The biaxial strain in the (001) plane giving Ag2HgI4 (I-4) a density of 6.159 g/cm³ (within 0.008 g/cm³) is sought. Each run uses PBEsol in VASP. Runs are available only at -1.2, 0, +1.2 and +2.4 %.

Initial setting 0 %, result 6.111 g/cm³. -1.2 % was chosen next because stretching a crystal usually lowers its density and the value so far is too low. It gives 6.165 g/cm³.

This is within the tolerance around the target of 6.159 g/cm³, so the search ends here after two runs. For reference: 6.159 g/cm³ exactly at about -1.07 % (interpolated).